To determine the biaxial strain in the (0001) plane at which InBSbP (R3m) attains a Debye temperature of 337.22 K, within 0.80 K, a series of PBEsol calculations was carried out in Quantum ESPRESSO. Calculations are available only at -1.5, 0, +1.5 and +3 %, so the search is confined to these settings.

At 0 %, the initial run yields 349.47 K. The result lies above the target. To find out which way to go, a further run at +3 % was performed, which gives 337.46 K. This is close enough to the target of 337.22 K, and the search ended after two runs.